**The effective hole mass of crystals that contain chlorine and a search for a set value**

Among 13 crystals that contain chlorine, we search for an effective hole mass of 0.992 mₑ, with a tolerance of 0.080 mₑ. The effective hole mass is calculated for one candidate after another, with GLLB-SC in GPAW. The relaxation of the structures was done beforehand, with PBEsol. Below is the minimum direct gap of each candidate. These numbers are from earlier calculations.

```
candidate           minimum direct gap (eV)
BaCl2 (fluorite)                      9.706
TlCl (rock salt)                      4.062
Cs2PtCl6 (Fm-3m)                      3.590
Tl2ICl (Amm2)                         2.833
Cs2TeCl6 (Fm-3m)                      4.295
Zn3Sb2S2Cl8 (C2/m)                    4.631
TlBiCl4 (Cmmm)                        3.206
AgCl (rock salt)                      4.440
KCl (rock salt)                       9.966
Ca2PCl (R-3m)                         3.390
Sr2PCl (R-3m)                         3.364
Cs2CuBiCl6 (Fm-3m)                    3.395
Sr2H2BrCl (P4mm)                      6.989
```

Among crystals that contain chlorine, a larger minimum direct gap mostly goes with a larger effective hole mass. This is known from earlier results. It guided my choice.

First we calculate KCl. It gives 2.000 mₑ. The value is too high, so the next crystal needs a smaller minimum direct gap. We try Sr2H2BrCl (6.989 eV) and get 0.938 mₑ. That matches the target of 0.992 mₑ within the tolerance. The search ends with this crystal.